This section looks for a volume per atom of 14.1 Å³, within 0.6 Å³, among 11 crystals of space group C2/m. We compute the volume per atom of each candidate separately, with LDA in ABINIT.

For all candidates, the mean atomic mass is known in advance. It is given below.

| candidate | mean atomic mass (u) |
|---|---|
| WP2 | 82 |
| CrBr2 | 71 |
| TiO2 | 27 |
| C | 12 |
| In2Se3 | 93 |
| Ga2O3 | 37 |
| Zn | 65 |
| InSe | 97 |
| NbAs2 | 81 |
| Te | 128 |
| MgSi | 26 |

Earlier results for crystals of space group C2/m show that those with a higher mean atomic mass mostly have a larger volume per atom. This guides the choice of candidate.

The first candidate is In2Se3. Its volume per atom comes out at 23.9 Å³. The value exceeds the target. A lower mean atomic mass is called for. Ga2O3 has 37 u and gives 10.2 Å³. The last two results suggest, on a straight line, a mean atomic mass of about 53 u. So Zn comes next, with 65 u. It gives 13.6 Å³. This crystal meets the target of 14.1 Å³. No more candidates need testing.